## Tuning the volume per atom of Cs4Ge3S3 (Fmm2) by pressure

Task: find the pressure at which Cs4Ge3S3 (Fmm2) has a volume per atom of 34.570 Å³ (tolerance 0.100 Å³). Method: PBEsol, in SIESTA. Only the settings 0, 0.5, 1 and 1.5 GPa are available for calculation.

First run, at 1.5 GPa: 32.996 Å³. It is known that pressure lowers the volume per atom. With the value too low, the search moves to 1 GPa, which gives 33.709 Å³. By a straight line through the last two points, the target lies at about 0.40 GPa. Next run at 0.5 GPa, the nearest possible setting, gives 34.523 Å³. The target is 34.570 Å³, and this result is within the tolerance. Total: three runs.